At what pressure does GaB3AsN3 (Cm) attain a lattice parameter c of 5.0841 Å, to within 0.0007 Å? Calculations with rev-vdW-DF2 in VASP 6.6.1 are used to answer this. Calculations are available only at the following settings: 0, 2, 3 and 4 GPa.

The initial setting is 0 GPa. This gives 5.0931 Å. The result up to this point is too high. Given that pressure usually shortens the lattice parameters, the setting 3 GPa is examined next. It gives 5.0861 Å. A linear estimate from the last two runs places the target near 3.9 GPa. The closest setting available is 4 GPa, which yields 5.0826 Å. The adjacent settings 3 GPa and 4 GPa enclose the target of 5.0841 Å between their results, and no further setting lies between them. Neither result is within the tolerance. The closest result is that of 4 GPa, 5.0826 Å, and a straight line between the two reaches the target near 3.6 GPa.